### Search over biaxial strain in the (0001) plane for a target maximum atomic spin moment in La2Zn2CoNi7 (P-6m2)

The objective was a maximum atomic spin moment of 1.228 μB (tolerance 0.010 μB) for La2Zn2CoNi7 (P-6m2), adjusted through the biaxial strain in the (0001) plane. Runs were done in GPAW with PBEsol. Runs were restricted to 0, +1, +2 and +3 %.

The starting point was +1 %. The result was 1.073 μB. This was too low. With only one run, the direction was not yet known, so a second run was made at +3 %. It gave 1.224 μB. That value lay within the tolerance, and the search was closed.